Find the thickness of a film with (110) faces for which the mean nearest-neighbour distance of ZrSi2 (Cmcm) is 2.5601 Å, to within 0.0030 Å. The mean nearest-neighbour distance comes from PET-OMat-S calculations in UPET. The available settings are 3.6, 7.1, 10.7 and 14.3 Å. There are no runs at any other setting.

The first run is at 7.1 Å and gives 2.5389 Å. Too low, and one run alone gives no direction. At 3.6 Å the result is 2.4895 Å. Moving that way made it worse, so 10.7 Å next, on the other side. Result: 2.5509 Å. Closer, but not there yet. Further in the same direction, at 14.3 Å, we get 2.5595 Å. That is within the tolerance, so the search stops here.

For reference, the runs just described, in the order they were carried out:

| thickness (Å) | mean nearest-neighbour distance (Å) |
|---|---|
| 7.1 | 2.5389 |
| 3.6 | 2.4895 |
| 10.7 | 2.5509 |
| 14.3 | 2.5595 |